Search over 10 crystals that contain zinc for a band gap of 2.47 eV, within 0.04 eV. One PBE calculation per candidate, run in Quantum ESPRESSO 7.5. Earlier calculations give the formation energy of each candidate:

\begin{tabular}{lrr}
\hline
candidate & structure & formation energy (eV/atom) \\
\hline
ZnCdO2 & P-6m2 & -1.06 \\
ZnCrGaFe & P4mm & 0.10 \\
ZnCdSn4O6 & Cm & -1.17 \\
Ti2ZnCdSe2C2 & Pmm2 & -0.15 \\
MgZnIn4N4F4 & F-43m & -0.79 \\
ZnCdTeSe & I-4m2 & -0.52 \\
ZnCdPb3Se5 & Cm & -0.50 \\
Sc2Zn2O5 & P6\_3/mmc & -2.51 \\
Zn3SO2 & Imm2 & -1.15 \\
Mg2ZnAu3 & R-3m & -0.38 \\
\hline
\end{tabular}

The choice of candidates follows a trend seen earlier for crystals that contain zinc. Those with a higher formation energy mostly have a smaller band gap. Starting with ZnCrGaFe: 0.00 eV. Too low, so a crystal with a lower formation energy is next: Sc2Zn2O5 (formation energy -2.51 eV/atom). It gives 2.49 eV. This crystal matches the target within the tolerance, which ends the search after two runs.